The mean nearest-neighbour distance of Ti2AgSbO6 (R3) as a function of biaxial strain in the (0001) plane: locating the target

We want the biaxial strain in the (0001) plane at which the mean nearest-neighbour distance of Ti2AgSbO6 (R3) comes to 1.9734 Å, give or take 0.0006 Å, and we are finding it with PBE in VASP. The available settings are -2.25, -1.5, -0.75 and 0 %, and nothing in between can be run.

At 0 %, the starting point, the result is 1.9861 Å. So far the result is too high. Since stretching a crystal usually moves its atoms apart, we moved to −1.5 % next, and that gave 1.9779 Å. A linear estimate from the last two runs points to about −2.32 %. The nearest available setting is −2.25 %, and it gives 1.9738 Å. This is close enough to the target of 1.9734 Å, and we stop after three runs.